At which pressure does the change in volume per atom of Zr4GeO10 (I4/mmm) reach −4.9 %, within 0.3 %? Calculations with PET-OMAD-S in UPET answer this. Only 4, 8, 12 and 16 GPa are possible as settings for the runs.

The first setting is 4 GPa, and it gives −1.6 %. The first run used a setting at one end of the range, and its result was too high. Only settings on one side of it remain. The next run uses 8 GPa and gives −3.0 %. A straight line through the last two runs reaches the target at about 13.4 GPa. The nearest available setting is 12 GPa, which gives −4.4 %. The change was in the right direction but too small. Continuing to 16 GPa gives −5.7 %. Both 12 GPa and 16 GPa fall outside the tolerance, although the target of −4.9 % lies between their results. They are neighbours, so no setting remains between them. The nearest result is that of 12 GPa, −4.4 %. A straight line through the two results meets the target near 13.5 GPa.